This search covers 11 crystals that contain selenium. The goal is a transverse speed of sound of 2.1 km/s within 0.1 km/s, and candidates are calculated one after another using SevenNet-l3i5 in SevenNet 0.13.0. From earlier calculations, the mean nearest-neighbour distance of each candidate is already known:

| candidate | mean nearest-neighbour distance (Å) |
|---|---|
| Zn2Cd2SeS3 (P3m1) | 2.451 |
| GaInTeSe (P2/m) | 2.853 |
| W3SeO12 (R-3) | 1.876 |
| Cd4TeSeS2 (P3m1) | 2.623 |
| Mg2Zn3TeSe4 (R3m) | 2.538 |
| Zn4TeSeS2 (Cm) | 2.428 |
| Mg5TeSe2S2 (Imm2) | 2.538 |
| Hg2SeS (P6_3mc) | 2.630 |
| Mn2Cd2Te3Se (P3m1) | 2.880 |
| Mg2GeSnSe6 (R3) | 2.627 |
| Mg4TeSeS2 (P3m1) | 2.529 |

For crystals that contain selenium, previous results indicate that the transverse speed of sound mostly falls as the mean nearest-neighbour distance rises: a larger mean nearest-neighbour distance tends to mean a lower transverse speed of sound. The choice of candidate follows this trend.

The first candidate is GaInTeSe, and its transverse speed of sound comes out at 1.7 km/s.

Since the value is too low, the next choice is Hg2SeS, whose mean nearest-neighbour distance of 2.630 Å is smaller. It yields 1.3 km/s.

The rule of thumb failed for Hg2SeS, whose result moved away from the target. Mean nearest-neighbour distance is only part of the picture, and the search goes on. To bring the value up toward the target, we try a smaller mean nearest-neighbour distance. Zn4TeSeS2, at 2.428 Å, gives 2.1 km/s.

That meets the requirement, and this crystal is the one the search was after. The search took three runs.